We ask at which biaxial strain in the (001) plane the minimum direct gap of Al2GaInN4 (Cm) reaches 2.947 eV, within 0.010 eV, and answer this with HSE06@PBE calculations in GPAW. We used structures that had previously been relaxed with PBEsol. Runs are available at -2, -1, 0, +1 and +2 % and at no other settings.

Beginning at 0 %, we find 2.917 eV.
The value lies below the target. With only one point we cannot tell the direction, so we tried -1 % next and obtained 2.944 eV.
This is close enough to 2.947 eV to satisfy the tolerance, and the search stops at this point.